## Searching crystals that contain aluminium for a wanted minimum direct gap

Among 13 crystals that contain aluminium, we looked for one with a minimum direct gap of 7.67 eV, within 0.20 eV. The minimum direct gap was calculated with HSE06 in VASP 6.6.1, candidate by candidate. A prior relaxation with r2SCAN supplied the crystal structures. We already had the mean atomic mass of all candidates. Here it is.

```
candidate           mean atomic mass (u)
ScAl2In3N6 (C2)                     44.0
Al4GeO8 (C2/m)                      23.7
AlGaTe2 (I4/mcm)                    88.0
AlN (NiAs type)                     20.5
Al2AsP (Cm)                         40.0
MgHfAl2O6 (R32)                     35.3
AlPO4 (I-4)                         20.3
AlInP2 (Pmn2_1)                     50.9
Al2Ru (Fddd)                        51.7
AlGaS2 (I4/mcm)                     40.2
Al5BAs6 (P3m1)                      49.6
AlGa3TlAs5 (R3m)                    81.5
AlGaIn2As4 (P-4m2)                  78.3
```

Earlier results for crystals that contain aluminium showed a pattern. Those with a higher mean atomic mass mostly had a smaller minimum direct gap. This guided the choice.

A first calculation on ScAl2In3N6 gave a minimum direct gap of 3.16 eV. The value fell short, so we moved to a lower mean atomic mass. AlPO4, at 20.3 u, gave 7.66 eV. This was the one. It met the target of 7.67 eV, and the search ended after two runs.